### Matching a wanted transverse speed of sound within crystals of space group Imm2

We search 14 crystals of space group Imm2 for a transverse speed of sound of 3.78 km/s, allowing 0.07 km/s. The transverse speed of sound of each candidate is computed separately with MACE-MPA-0 in MACE 0.3.16. Earlier calculations already provide the mean nearest-neighbour distance for every candidate, listed here.

| candidate | mean nearest-neighbour distance (Å) |
|---|---|
| Fe2Ni4Ir3 | 2.554 |
| Ta3As2P | 2.552 |
| Zn4CdO5 | 2.024 |
| GaIn4AsP4 | 2.548 |
| GeSn2Pb3 | 2.814 |
| Al3CoNi | 2.397 |
| VMoP2 | 2.390 |
| AlGa3InSb5 | 2.705 |
| Zr2HfTiNbN5 | 2.204 |
| ScTa2VO8 | 1.997 |
| Al2CoNi | 2.472 |
| HfTaWC3 | 2.226 |
| AlGaInP3 | 2.426 |
| Mg3TeSeS | 2.590 |

The choice is guided by earlier results for crystals of space group Imm2: where the mean nearest-neighbour distance is larger, the transverse speed of sound is mostly lower.

The calculation for Fe2Ni4Ir3, the first candidate, yields a transverse speed of sound of 2.80 km/s. The result falls short of the target. We move to a smaller mean nearest-neighbour distance and take HfTaWC3 (2.226 Å), which yields 3.74 km/s. With this, the crystal that was looked for is found.